This search looks among 11 crystals that contain indium for one with a mean nearest-neighbour distance of 2.4171 Å, within 0.0300 Å. Candidates are calculated one by one with LDA in VASP. The following table lists the candidates with their mean atomic mass, known beforehand.

| candidate | structure | mean atomic mass (u) |
|---|---|---|
| GaInBN3 | P3m1 | 39.56 |
| Al3InO6 | C2/m | 29.18 |
| Li2In2Se3S | C2 | 64.06 |
| InGeSbSe4 | I-4m2 | 89.30 |
| GaInAg2Te4 | I-42m | 113.84 |
| AlInO3 | R3c | 37.96 |
| AlGaInAs3 | Pmn2_1 | 72.72 |
| Ga3InAs3P | Pm | 72.47 |
| ScAl2InN4 | P3m1 | 33.72 |
| In4Se3 | Pnnm | 99.46 |
| In4Sb2AsP | Ama2 | 101.09 |

For crystals that contain indium, earlier results link the mean atomic mass and the mean nearest-neighbour distance. A higher mean atomic mass mostly means a larger mean nearest-neighbour distance. The choice of candidates follows this rule. First, ScAl2InN4 is calculated. The result is 1.9496 Å. Too low. A crystal with a higher mean atomic mass is next. AlGaInAs3 has 72.72 u and gives 2.4595 Å. The last two results, on a straight line, put the target near 69.48 u in mean atomic mass. The nearest remaining candidate, Ga3InAs3P (72.47 u), gives 2.4145 Å. The value fits the target within the tolerance. The search ends after three runs.